# Formation energy across crystals of space group I-4 that contain sulfur: looking for a match to the target

The goal here is to find, among 9 crystals of space group I-4 that contain sulfur, one with a formation energy of -1.01 eV/atom, within 0.01 eV/atom. Candidates were calculated one after another with PBEsol in the unnamed plane-wave code. The table below gives the mean atomic mass of each candidate, which is known beforehand.

| candidate | mean atomic mass (u) |
|---|---|
| BeSO4 | 17.51 |
| Na2GaInS4 | 44.85 |
| Al2CuAgS4 | 44.20 |
| LiCdAgSiS4 | 47.94 |
| ScNbS4 | 44.35 |
| K2GaInS4 | 48.87 |
| Ga2CdS4 | 54.30 |
| ScAlCuAgS4 | 46.45 |
| Li2GaInS4 | 40.83 |

Among crystals of space group I-4 that contain sulfur, a higher mean atomic mass has mostly gone with a higher formation energy in earlier results, and the search uses this.

1. The search begins with ScAlCuAgS4, which gives -0.97 eV/atom.
2. That is too high, so a crystal with a lower mean atomic mass comes next: Na2GaInS4, with a mean atomic mass of 44.85 u. It gives -0.92 eV/atom.
3. Contrary to the rule of thumb, Na2GaInS4 took the value further from the target. The mean atomic mass is evidently not the only factor, so the search carries on. Since the value is too high, the next candidate should have a lower mean atomic mass. That is Al2CuAgS4, at 44.20 u, and it yields -0.80 eV/atom.
4. With Al2CuAgS4 the value went the wrong way, contrary to the rule of thumb. Clearly the mean atomic mass does not decide everything, and the search goes on. Since the value is too high, the next candidate should have a lower mean atomic mass. That is Li2GaInS4, at 40.83 u, and it yields -1.00 eV/atom.

This crystal is the one we were looking for, so the search stops here.